Here the question was which of 10 crystals that contain silicon reaches an elastic constant C12 of 232 GPa, to within 7 GPa. The candidates were done one after another with rigid-ion Morse in LAMMPS 22 Jul 2025. From earlier calculations, the volume per atom of each candidate is already known:

\begin{tabular}{lr}
\hline
candidate & volume per atom (Å³) \\
\hline
SiGeO4 (I-4m2) & 9.58 \\
Mg4SiGeO8 (P3m1) & 11.10 \\
SiGeSn2O8 (I-4) & 10.49 \\
TiZn4SiO8 (F-43m) & 9.98 \\
SiGeSn2O8 (P-4m2) & 23.59 \\
Mg3ZnSi2Sn2O12 (R3) & 10.28 \\
TiSi2SnO8 (P-4m2) & 21.24 \\
Mg3ZnSi2O8 (P-3m1) & 10.67 \\
Zr2TiSiO8 (I-4) & 10.47 \\
SiO2 (P3\_121) & 12.68 \\
\hline
\end{tabular}

Among crystals that contain silicon, a larger volume per atom has mostly gone with a lower elastic constant C12 in earlier results. I used that to guide the choice. The first candidate is SiGeSn2O8 (P-4m2), and its elastic constant C12 comes out at 64 GPa. Since the value falls short, the next candidate is SiO2, whose volume per atom of 12.68 Å³ is smaller. The result is 9 GPa. This time the rule of thumb failed: SiO2 ended up further from the target. Clearly there is more to it than the volume per atom, but the search continues. Since the value falls short, the next candidate is SiGeO4, whose volume per atom of 9.58 Å³ is smaller. The result is 230 GPa. This is close enough to the target of 232 GPa, so the search ends here, after three runs.